Locating a crystal with a chosen Grüneisen parameter among crystals that contain iridium

We look for a crystal among 14 crystals that contain iridium whose Grüneisen parameter is 2.10, to within 0.02. Each candidate is calculated separately with PBEsol, using Quantum ESPRESSO.

The following table gives, for each candidate, the shear modulus as found in earlier calculations.

| candidate | structure | shear modulus (GPa) |
|---|---|---|
| Al4RhIr3 | Im-3m | 114.95 |
| TiIr3 | Cu3Au type | 187.01 |
| Al2RhIr | P4/mmm | 103.54 |
| Sc3Ag2Ir | P-3m1 | 37.96 |
| TaIr3 | Cu3Au type | 226.02 |
| HfIr3 | Cu3Au type | 169.76 |
| Nb6IrSn | Pm-3 | 84.88 |
| Al2Ir | P4/mmm | 77.12 |
| NbAlIr2 | P4/mmm | 138.66 |
| TiIrSb | half-Heusler | 67.03 |
| ZrIr3 | Cu3Au type | 166.49 |
| Ir2P | antifluorite | 103.09 |
| ScAlIr2 | P4/mmm | 97.62 |
| IrMo | Pmma | 193.97 |

For crystals that contain iridium, earlier results indicate that the Grüneisen parameter is mostly larger when the shear modulus is higher. The next candidate is chosen with this in mind.

For Al2RhIr, the first candidate, the Grüneisen parameter is 2.01. Since we are below the target, we move to a higher shear modulus. Al4RhIr3, at 114.95 GPa, gives 2.04. The last two results, on a straight line, point to a shear modulus of roughly 137.77 GPa. Among those left, NbAlIr2 is closest (138.66 GPa). Result: 2.11. This value matches the target of 2.10, so the crystal is the one sought, and we stop here.